# Biaxial strain in the (001) plane and the strain normal to the plane of InBSb2 (P-4m2): locating a target value

Exercise: at which biaxial strain in the (001) plane does the strain normal to the plane of InBSb2 (P-4m2) reach 1.7 %, within 0.2 %? We answer this with calculations using r2SCAN in VASP. A calculation is possible at -2, -1, +1 and +2 %, but at no other setting.

The first run is at +2 %. It gives −1.5 %.

We have a value that is too low. It is known that a crystal that is stretched in a plane usually gets thinner across it. This points to +1 % as the next setting. That run gives −0.8 %.

A linear estimate from the last two runs gives about −2.6 %. The nearest available setting is −2 %. There we get 1.6 %.

The target of 1.7 % is reached within the tolerance. The search ends after three runs.

Here are the runs from this exercise, listed in the order they were made.

```json
[
  {"strain (%)": 2, "normal strain (%)": -1.5},
  {"strain (%)": 1, "normal strain (%)": -0.8},
  {"strain (%)": -2, "normal strain (%)": 1.6}
]
```